Suppose a volume per atom of 12.358 Å³ is required, within 0.100 Å³. Which of 10 crystals of space group P3m1 that contain nitrogen provides it? We calculate candidates one at a time, using UPET 0.3.1 with PET-OMAD-S+D3(BJ).

The candidates, with their known mean atomic mass, are:

<table>
<tr><th>candidate</th><th>mean atomic mass (u)</th></tr>
<tr><td>YScAlN3</td><td>33.81</td></tr>
<tr><td>AlGa2N3</td><td>34.74</td></tr>
<tr><td>YScInN3</td><td>48.45</td></tr>
<tr><td>ScAl2N3</td><td>23.49</td></tr>
<tr><td>YScGaN3</td><td>40.93</td></tr>
<tr><td>Ga3AlN4</td><td>36.52</td></tr>
<tr><td>AlIn2N3</td><td>49.77</td></tr>
<tr><td>GaAlN2</td><td>31.18</td></tr>
<tr><td>CdSiSbN</td><td>69.07</td></tr>
<tr><td>MgSiN2</td><td>20.10</td></tr>
</table>

Earlier results for crystals of space group P3m1 that contain nitrogen show that those with a higher mean atomic mass mostly have a larger volume per atom. This guides the choice of the next candidate.

The first candidate is Ga3AlN4, whose volume per atom comes out as 10.965 Å³. Too low, then. Next is YScGaN3, whose mean atomic mass of 40.93 u is higher, and it yields 11.298 Å³. A straight line through the last two results puts the target at a mean atomic mass of about 54.97 u. Of the remaining candidates, AlIn2N3 (49.77 u) comes nearest and gives 13.525 Å³. Next, a linear estimate gives a mean atomic mass of about 45.14 u, and YScInN3, with 48.45 u, is the closest candidate left. It gives 12.337 Å³. Here we have found the crystal in question, and no further run is needed.